Which pressure brings the lattice parameter b of GeSnTe2S2 (Pm) to 3.7457 Å? We accept anything within 0.0030 Å. To find out, we run PBE+D3(BJ) in GPAW 26.7.0. The catch is that runs exist for 0, 1.5, 4.5 and 6 GPa and for nothing in between.

We start at 0 GPa. The result is 3.8252 Å. The value came out too high. What we know is that pressure usually shortens the lattice parameters. So 4.5 GPa is the sensible next step. It gives 3.7511 Å. Right direction, too small a step. We push on to 6 GPa. The result is 3.7445 Å. This is close enough. The run at 6 GPa gives 3.7445 Å. The search needed three runs.